Films that contain nitrogen: looking for a given ionisation energy

This search goes through 12 films that contain nitrogen to find one with an ionisation energy of 5.232 eV within 0.060 eV. Candidates are calculated one by one using PBEsol in the unnamed code. Earlier calculations give the band gap for each of the candidates, as listed below.

```
candidate          crystal structure                    film  band gap (eV)
Ga2AsN(11-20)                   P3m1                   9.0 Å            0.2
Si6As2N4O3(010)                    –  8 Å, As at the surface            0.8
ScInN2(010)                       Cm                   7.1 Å            1.3
ZnAlNO(100)                   Pca2_1                  13.7 Å            1.7
AlGa2N3(100)                    Imm2                   6.3 Å            1.9
Li2SnN2(11-20)                 P-3m1                   8.1 Å            0.7
Al3GaIn2N6(10-10)                  –  9 Å, In at the surface            1.2
AlN(110)                 zinc blende                   4.6 Å            1.6
GaIn5N6(10-10)                  P31m                  15.6 Å            0.3
Sc3InN4(11-20)                  R-3m                   6.4 Å            1.0
Sc2InN3(10-10)                 P-3m1                  11.2 Å            0.3
Ga3AsN2(110)                  Cmc2_1                  10.3 Å            1.2
```

Among films that contain nitrogen, a larger band gap mostly goes with a higher ionisation energy, according to earlier results. That helps us decide which candidate to try.

Our first candidate, ScInN2(010), gives an ionisation energy of 4.554 eV. Too low. We pick AlGa2N3(100), whose band gap is larger at 1.9 eV, and obtain 5.833 eV. From a straight line through the last two results, the target should sit at a band gap of about 1.6 eV. AlN(110), with 1.6 eV, is the nearest remaining candidate and gives 5.221 eV. This is the one we were looking for, found after three runs.